Adjustment of the ionisation energy of GaHgSbTe (R3m) by thickness of a film with (11-20) faces

This entry records the search for the thickness of a film with (11-20) faces at which the ionisation energy of GaHgSbTe (R3m) reaches 5.26 eV, within 0.01 eV. Each run is an r2SCAN calculation performed in VASP 6.6.1. Calculations are available only at the following settings: 4.4, 6.6, 8.9 and 11.1 Å.

The first run, at 8.9 Å, gives 5.04 eV.

This is below the target. Since a single run does not show which direction to take, a second run is made at 6.6 Å. It gives 5.08 eV.

The direction of the last step was correct, but its size was too small. Continuing in the same direction, the run at 4.4 Å gives 5.26 eV.

The result is within the tolerance, so no further run is needed. In total, three runs were made.

The table that follows gathers all of the runs described above, in their original order.

| thickness (Å) | ionisation energy (eV) |
|---|---|
| 8.9 | 5.04 |
| 6.6 | 5.08 |
| 4.4 | 5.26 |